Problem: find a crystal among 9 sheets that contain sulfur with an electron affinity of 5.219 eV, within 0.050 eV. Method: calculate the electron affinity with PBEsol+D3 in GPAW, candidate by candidate. Before these calculations, the structures had been relaxed with PBE+D3(BJ). Earlier calculations give the band gap of each candidate, as listed in the table below.

| candidate | form | band gap (eV) |
|---|---|---|
| GeS2 | 3 layers | 1.11 |
| SnSeS | 5 layers | 0.71 |
| Sb2S3 | single layer | 1.29 |
| GaS | 4 layers | 1.62 |
| In2SeS | 2 layers | 1.07 |
| SiS2 | single layer | 3.17 |
| SnS2 | 2 layers | 1.46 |
| BiSbS3 | single layer | 1.14 |
| Ga3SeS2 | single layer | 2.16 |

Among sheets that contain sulfur, a larger band gap mostly goes with a smaller electron affinity, according to earlier results. We use this to choose the next candidate. We begin with GeS2. Its electron affinity comes out as 4.505 eV. Since the value is too low, we choose SnSeS, whose band gap is smaller, at 0.71 eV. Its result is 5.256 eV. The search is therefore complete after two runs, and this crystal is the answer.